**Volume per atom of AlInAsP (R3m) as a function of share of As replaced by Sb**

The task is to locate the share of As replaced by Sb for which the volume per atom of AlInAsP (R3m) equals 28.1 Å³, with a tolerance of 0.2 Å³. All runs use PBE in VASP. Calculations are available only at 0, 25, 50, 75 and 100 %, so the question can be answered only for these settings.

A first calculation is made at 25 % and gives 25.7 Å³.

Too low a value after one run leaves the direction open, so 50 % is tried next and gives 26.5 Å³.

Drawing a straight line through the two most recent results puts the target near 100 %. The closest setting that can be used, 100 %, yields 28.2 Å³.

Since the target of 28.1 Å³ is met within the tolerance, the search stops here.